At what biaxial strain in the (001) plane does Rb2LuYMg8Sb8 (C2/m) arrive at an in-plane stress of 1.5 GPa, give or take 0.2 GPa? The search below answers this with PET-OMAD-S calculations in UPET. Because runs can only be performed at -2, -1, +1 and +2 %, the question comes down to choosing among these settings.

The search begins at -1 %, where the result is -0.8 GPa. It is known that more stretching needs more tensile stress. Since the value found so far is too low, the search shifts accordingly to +2 %, where the result is 1.4 GPa. That is within the tolerance, so the search ends there, after two runs.